The search concerns NaH (rock salt) and asks which share of Na replaced by Li brings its lattice parameter a to 4.603 Å, within 0.040 Å. The answer is obtained from PBEsol calculations in GPAW 26.7.0. Calculations are available only at 0, 25, 50, 75 and 100 %.

A first calculation at 75 % yields 4.257 Å.
Since the result falls short of the target and the direction of the dependence is not yet known, a further run follows at 50 %. The result there is 4.458 Å.
A linear estimate from the last two runs places the target at about 32 %. The run is made at 25 %, the nearest available setting, and gives 4.628 Å.
The result meets the target of 4.603 Å within the tolerance, so the search stops after three runs.